### Screening of films with (100) faces by ionisation energy

The question addressed was which of 11 films with (100) faces would have an ionisation energy of 7.6 eV with a tolerance of 0.1 eV. Calculations with HSE06 in VASP were performed on one candidate at a time. These calculations were performed on structures relaxed in advance with PBE.

Previously calculated values of the band gap for the candidates were as follows.

```
candidate	crystal structure	film	band gap (eV)
ScSnSe2I(100)	I-4m2	9.0 Å	2.08
ScGaO3(100)	C2/m	12.7 Å	5.14
AlIn2Sb3(100)	I-4m2	9.2 Å	1.41
Pb3SeS2(100)	C2/m	12.9 Å	1.58
Zr2Ti2SeO7(100)	–	8 Å, Se at the surface	3.83
SrZrO3(100)	Pnma	5.9 Å	4.55
CsAlBr4(100)	Pnma	12.6 Å	5.58
TiSiO4(100)	Cmmm	9.4 Å	2.09
TiSnO4(100)	I-4m2	7.8 Å	4.16
Pb6SeS5(100)	C2/m	12.8 Å	1.69
Al3SbAs2(100)	I-4m2	4.2 Å	2.13
```

The choice of candidates was guided by earlier results for films with (100) faces, in which the ionisation energy was mostly higher where the band gap was larger.

The first candidate was SrZrO3(100), whose ionisation energy came out as 6.0 eV.

The value lay below the target, so the search moved to a larger band gap. For CsAlBr4(100), with 5.58 eV, the calculation gave 7.7 eV.

This crystal matched the target of 7.6 eV, and the search ended after two runs.